Matching a required volume per atom within a set of crystals of space group Fmmm

From 8 crystals of space group Fmmm, a crystal is to be identified whose volume per atom is 15.396 Å³, within 0.200 Å³. The volume per atom is obtained one candidate at a time from PBEsol calculations in the unnamed code.

The mean atomic mass is known for every candidate and is given in the following table.

| candidate | mean atomic mass (u) |
|---|---|
| HfMoSi | 101 |
| Sr3Ca3Nb2O8 | 44 |
| VZn3 | 62 |
| FeCoB | 42 |
| Fe2Co | 57 |
| NbW2Si6 | 70 |
| ZrMoSi | 72 |
| TiMoSi | 57 |

Since earlier results for crystals of space group Fmmm show that a higher mean atomic mass mostly accompanies a larger volume per atom, this relation serves as a guide in choosing among the candidates.

The first candidate is Fe2Co, whose volume per atom comes out as 10.973 Å³.

Since the value is too low, a candidate with a higher mean atomic mass is chosen, namely ZrMoSi (72 u). The calculation gives 16.054 Å³.

A straight line through the last two results puts the target at a mean atomic mass of about 70 u. Of the crystals left, NbW2Si6 comes nearest, with 70 u. It gives 13.698 Å³.

The search therefore ends without a match. On the evidence of the results so far and the rule that guided the search, the wanted crystal should have a mean atomic mass between 70 u and 72 u, yet none of the untried candidates falls within that interval. The closest value obtained was that of ZrMoSi, at 16.054 Å³.